The target is a volume per atom of 20.946 Å³ for Ge (diamond), within 0.100 Å³. The setting to vary is the share of Ge replaced by Si. Each run uses PBE in GPAW 26.7.0. The search is limited to the settings 0, 37.5, 62.5, 87.5 and 100 %.

A run at 100 % comes first. It returns 20.519 Å³. An extreme setting was tried first. The value there is too low. Only one direction is left open. Setting 87.5 % is run next. It yields 20.889 Å³. This is close enough. The search is complete after two runs.